We go through 11 crystals that contain tantalum one at a time, computing the mean nearest-neighbour distance with PW91 in VASP 6.6.1, until one lands within 0.0300 Å of 2.7522 Å. The table below gives the mean atomic mass, known in advance, for each candidate.

```
candidate          mean atomic mass (u)
TaNbSi (P3m1)                       101
TaN (wurtzite)                       97
Ta2RuN3 (P-6)                        84
Zr2TaNbN4 (P-6m2)                    64
Ti3TaW4 (Cmmm)                      132
TaAs2 (C2/m)                        110
TaSbO5 (Pm)                          55
KTaO3 (Amm2)                         54
TaSi3Ge4 (P-4m2)                     69
TaMo (CsCl type)                    138
TaN (zinc blende)                    97
```

Within crystals that contain tantalum, earlier results show that a higher mean atomic mass mostly means a larger mean nearest-neighbour distance. The search relies on this rule for these crystals only.

We begin the search at TaNbSi, which yields 2.5574 Å.

That is too low, so we move to a crystal with a higher mean atomic mass: Ti3TaW4, at 132 u. It gives 2.7323 Å.

That matches 2.7522 Å, and the search ends with this crystal after two runs.